### Which of the crystals that contain selenium reaches the wanted volume per atom?

Which of 9 crystals that contain selenium has a volume per atom of 21.8 Å³, within 0.2 Å³? We calculate the volume per atom one candidate at a time with PBEsol in CP2K.

The known mean atomic mass of every candidate appears in the following table.

| candidate | structure | mean atomic mass (u) |
|---|---|---|
| Sb4SeS | Pc | 99.68 |
| Ba2Zr2Te3Se3 | P-6m2 | 107.68 |
| TaCu3Se4 | P-43m | 85.93 |
| AlCoTeSe | P3m1 | 73.12 |
| WSb2Se6 | Aea2 | 100.13 |
| AlCd2AgSe4 | I-42m | 84.44 |
| CdPb3Se4 | Pm-3m | 131.24 |
| Pt2Sn2SeS7 | Cm | 77.58 |
| LaScTa2Se8 | Cm | 98.13 |

Earlier results for crystals that contain selenium suggest a rule of thumb. If the mean atomic mass is higher, the volume per atom is mostly larger as well, and this steers the search.

We start with CdPb3Se4, which gives 27.9 Å³.

This is too high, so we move to a crystal with a lower mean atomic mass: WSb2Se6, with 100.13 u. It gives 26.9 Å³.

The result is too high. Next comes Pt2Sn2SeS7, whose mean atomic mass is lower at 77.58 u, and it yields 22.7 Å³.

Too high, so we pick AlCoTeSe, with a lower mean atomic mass of 73.12 u, and get 18.8 Å³.

After four runs, no remaining candidate has a mean atomic mass between 73.12 u and 77.58 u, which is where the results and the search rule put the wanted crystal. The closest result comes from Pt2Sn2SeS7, with 22.7 Å³.